The biaxial strain in the (0001) plane is sought at which GaFeSb2O6 (R3) has a density of 6.306 g/cm³ (tolerance 0.020 g/cm³). Runs are done with PBEsol in VASP. Runs can only be made at the following settings: -3, -2, -1 and 0 %.

At 0 %, the first calculation yields 6.204 g/cm³. The result so far is too low, and stretching a crystal usually lowers its density. On that basis the search continues with -2 %, which returns 6.412 g/cm³. A straight line through the last two runs reaches the target at about -1.0 %. The nearest available setting, -1 %, gives 6.310 g/cm³. That meets the target of 6.306 g/cm³ within the set tolerance, so no further runs are needed.